Target maximum zone-centre phonon frequency without LO shift for LuH2 (fluorite): search over biaxial strain in the (110) plane

Using the unnamed code with PBEsol, we vary the biaxial strain in the (110) plane for LuH2 (fluorite) until its maximum zone-centre phonon frequency without LO shift comes to 1184.1 cm⁻¹, within 2.0 cm⁻¹. We can run the calculation at -0.75, 0, +0.75 and +1.5 %, but not at any other setting.

The search begins at 0 %, which gives 1199.9 cm⁻¹. Too high, but a single run does not tell us the direction. At +1.5 % the result is 1182.9 cm⁻¹.

The result is close enough to 1184.1 cm⁻¹, and no further runs are needed. Exactly 1184.1 cm⁻¹ would occur at about +1.394 %, interpolated between the runs.